At what pressure does the lattice parameter a of ZnPbTeS (P4/mmm) come to 3.999 Å, within 0.001 Å? Calculations with PBEsol in VASP 6.6.1 provide the answer. I could run the calculations only at the following settings: 0, 0.5, 1 and 1.5 GPa.

The starting point was 0 GPa, where the value came out as 4.024 Å. It is known that pressure usually shortens the lattice parameters. Because the current value was too high, this pointed to 0.5 GPa as the next setting, and the run there gave 4.015 Å. A linear estimate from the last two results puts the target near 1.39 GPa. I used the closest available setting, 1.5 GPa, which gave 3.998 Å. The result meets the target of 3.999 Å within the tolerance, which ended the search after three runs.